**Worked example: choosing from films with (11-20) faces by electron affinity**

Worked exercise: from a list of 9 films with (11-20) faces, identify one with an electron affinity of 4.71 eV, give or take 0.08 eV. The calculations use PBEsol+D3(BJ) in SIESTA and are done one by one. All geometries were taken from earlier relaxations with PBEsol.

We begin with the band gap of each candidate, known from previous calculations and set out below.

| candidate | crystal structure | film | band gap (eV) |
|---|---|---|---|
| NaAlO2(11-20) | R-3m | 8.6 Å | 3.2 |
| Al2GaIn2As5(11-20) | R3m | 6.2 Å | 0.4 |
| In5As2P3(11-20) | R3m | 4.2 Å | 1.7 |
| Ga2AsP(11-20) | R3m | 5.9 Å | 0.2 |
| AlGaO3(11-20) | R3c | 7.3 Å | 2.2 |
| ZnSiCS(11-20) | R3m | 9.9 Å | 1.0 |
| ZnCdTe2(11-20) | R3m | 4.4 Å | 2.5 |
| AlP(11-20) | wurtzite | 13.5 Å | 1.7 |
| AlIn4As5(11-20) | R3m | 8.5 Å | 1.1 |

Among films with (11-20) faces, a larger band gap has mostly gone with a smaller electron affinity in earlier results, and this guides which candidate to try.

Take Ga2AsP(11-20) first. Its calculated electron affinity is 4.88 eV. Since the value is too high, we choose Al2GaIn2As5(11-20), with a larger band gap of 0.4 eV, and obtain 4.72 eV. This is the crystal that meets the target of 4.71 eV, and we stop after two runs.